Which of 11 crystals of space group Cm reaches a band gap of 0.9 eV, within 0.1 eV? To answer this, I computed the band gap of one candidate at a time with HSE06 in VASP 6.6.1.

The mean nearest-neighbour distance of every candidate is known from earlier calculations and is given in the following table.

| candidate | mean nearest-neighbour distance (Å) |
|---|---|
| Cu2HgSiTe3S | 2.41 |
| AlBiO3 | 1.90 |
| LaLu3Y2O9 | 2.23 |
| InBiO3 | 2.09 |
| Mg2ZnAl3Sb3Te3 | 2.69 |
| Al4GaAsP4 | 2.37 |
| Ga4Te2SeS3 | 2.37 |
| BaSrBi2O6 | 2.22 |
| GaBiO3 | 1.95 |
| Ge3PbTe4 | 2.85 |
| Ge4Te3Se | 2.71 |

For crystals of space group Cm, previous results indicate that the band gap is mostly smaller when the mean nearest-neighbour distance is larger. This guided my selection. I began with AlBiO3 and found a band gap of 3.3 eV. That is too high. Moving to a larger mean nearest-neighbour distance, I calculated Cu2HgSiTe3S, whose mean nearest-neighbour distance is 2.41 Å, and found 0.9 eV. This crystal is therefore the one I was looking for.